The target is an exciton binding energy of 1.16 eV for Se2C (Pa-3), within 0.04 eV. The setting to vary is the pressure. Each run uses G0W0+BSE in VASP. Before these calculations, the structures were relaxed with r2SCAN+rVV10. Runs are possible only at 0, 0.5, 1, 1.5 and 2 GPa.

First run: 0 GPa. Result: 1.77 eV.

The first run sat at an end of the range. Its value was too high. So only the settings on one side are left. We try 1 GPa next and get 1.33 eV.

A linear estimate from the last two runs gives about 1.39 GPa. The closest setting we can use is 1.5 GPa. The result is 1.17 eV.

This is within the tolerance of the target value. We stop here after three runs.